# Determination of the pressure at which MoS2 (R3m) attains a specified band gap

The band gap of MoS2 (R3m) is to be brought to 0.51 eV, within 0.02 eV, by adjusting the pressure. Each run is a TPSS calculation in Quantum ESPRESSO 7.5. Structural relaxation had been carried out earlier with PBE+D3(BJ). Calculations are available at the following settings only: 0, 2, 4 and 6 GPa.

The search begins at 2 GPa, which gives 0.62 eV. With the value too high and only one run available, the direction is unknown, and a second run at 4 GPa returns 0.50 eV. This falls within the tolerance of the target, so the search ends.